Finding the pressure that gives La2V2O9 (C2/m) a target mean nearest-neighbour distance

Target: a mean nearest-neighbour distance of 1.926 Å ± 0.001 Å for La2V2O9 (C2/m). The setting varied is pressure, and each run is a SevenNet-l3i5 calculation in SevenNet 0.13.0. The available settings are limited to 0, 2.5, 5, 7.5 and 10 GPa.

The first run, at 0 GPa, gives 1.932 Å.

The value so far is too high. Since pressure usually brings the atoms closer together, the next run used 2.5 GPa, which gave 1.926 Å. This meets the target within the tolerance, and the search finished after two runs.